**Search for a target volume per atom among crystals that contain sulfur**

Among 13 crystals that contain sulfur, I want the one whose volume per atom comes to 23.8 Å³ within 0.4 Å³. The volume per atom is calculated with PBE+D3 in CP2K, candidate by candidate.

The candidates with their known mean atomic mass:

```
candidate    structure  mean atomic mass (u)
MgS          rock salt                    28
LiGaSeS             Cm                    47
Al4TeSeS2         P3m1                    47
Zn3Cd5SeS7         R3m                    66
Zn4As2S         P4/mmm                    63
SiSnS4              P2                    46
CdZnS2            P3m1                    60
NaLuS2            R-3m                    66
Sn4Te2Se5S        P3m1                    96
Hg3TeSeS          P3m1                   140
Sn4SeS7             Cm                    65
Bi2Sb2Te3S3         Cm                   114
BiSBr             Pnma                   107
```

I go by a trend from earlier results for crystals that contain sulfur: the ones with a higher mean atomic mass mostly also have a larger volume per atom. I begin with CdZnS2 and get 22.5 Å³. Too low. I switch to a higher mean atomic mass, choosing Zn3Cd5SeS7 at 66 u: 23.6 Å³. That is the one. I stop here.